Searching films that contain gallium for a target ionisation energy

The aim is to find, among 10 films that contain gallium, one with an ionisation energy of 4.94 eV to within 0.06 eV. I compute the ionisation energy for one candidate at a time using HSE06@PBE in GPAW. Before these calculations, I relaxed the crystal structures with a different method, r2SCAN. I start from the band gap values of the candidates, known from earlier calculations and collected in the following table.

```
candidate       crystal structure    film  band gap (eV)
AlGa2Sb3(100)                Imm2   8.7 Å          1.239
Ga2AsP(11-20)                 R3m   5.9 Å          0.962
GaAlSb2(010)               Pmc2_1  15.0 Å          1.160
AlGa3P2N2(010)                 Cm   3.5 Å          3.417
YGaIn2N4(010)                  Cm   8.9 Å          1.569
Al2GaAsP2(010)               Imm2   9.8 Å          1.577
GaAs(110)             zinc blende   8.0 Å          1.650
AlGa2P3(100)                   C2  17.3 Å          1.841
Al4GaAs5(010)                  Cm   6.0 Å          1.044
AgGaS2(110)                 I-42d   4.1 Å          3.640
```

For films that contain gallium, earlier results indicate that the ionisation energy is mostly higher where the band gap is larger. This guides my choice.

The first candidate is GaAs(110), for which I obtain 5.32 eV. Since the value is too high, the next candidate should have a smaller band gap. I take GaAlSb2(010) (1.160 eV), which yields 4.89 eV. This crystal matches the target of 4.94 eV within the tolerance, so it is the one I was looking for. The search took two runs.